I searched 8 crystals of four elements for a minimum direct gap of 0.4 eV, allowing 0.1 eV either way, calculating one candidate at a time with PBEsol in GPAW.

The table below lists the mean nearest-neighbour distance of each candidate, taken from earlier calculations.

```
candidate,mean nearest-neighbour distance (Å)
Cs2Sn2BrCl5 (Cmmm),2.9636
HfZn4SiO8 (I-4),1.8347
CaInAsSe (R3m),2.6899
Na2YTe2F (Cmmm),2.7036
Cs2LiInCl6 (P4/mmm),2.6901
Na3AlGeSe (Ima2),2.7461
ZrHfSi2O8 (I-4m2),1.7199
K2BaSnO4 (C2/m),2.3058
```

In my earlier results for crystals of four elements, those with a larger mean nearest-neighbour distance mostly have a smaller minimum direct gap. I used this to guide the choice, but only within crystals of four elements.

The first candidate was ZrHfSi2O8. Its minimum direct gap came out as 5.1 eV. To bring the value down, I turned to a crystal with a larger mean nearest-neighbour distance. That was Cs2Sn2BrCl5, at 2.9636 Å, which gave 0.4 eV. The value is close enough to 0.4 eV, so this crystal is the one I wanted, found after two runs.